For Ti4H5 (P-42m) we set out to find the biaxial strain in the (001) plane at which its density reaches 3.920 g/cm³, within 0.010 g/cm³, by calculation with PBE in CP2K. Our runs are restricted to -3, -1.5, 0, +1.5 and +3 %, which means any answer must come from among these points.

We began at 0 % and obtained 4.000 g/cm³. Since stretching a crystal usually lowers its density, and the value found so far was too high, the search shifted to +1.5 %, where the result was 3.954 g/cm³. Following a straight line through the previous two results, we expected to meet the target at about +2.6 %. The closest available setting, +3 %, gave 3.918 g/cm³. The result matches the target of 3.920 g/cm³ within the tolerance, and with three runs made the search was finished.